# Tuning the minimum direct gap of LiF (rock salt) by strain along [001] under uniaxial stress

This search seeks the strain along [001] under uniaxial stress for which LiF (rock salt) has a minimum direct gap of 8.951 eV, with a tolerance of 0.010 eV. Each run is a PBEsol calculation performed in VASP 6.6.1. Calculations are available only at the following settings: 0, +1, +2 and +3 %.

The initial setting is 0 %. This gives 9.088 eV. The first run lay at the limit of the available settings, and its value is too high. Of the settings left, +1 % is taken next. The result is 9.022 eV. A linear estimate from the two latest runs gives approximately +2.1 %. The nearest available setting is +2 %, where the result is 8.958 eV. The target of 8.951 eV is thereby met within the tolerance, and the search stops here.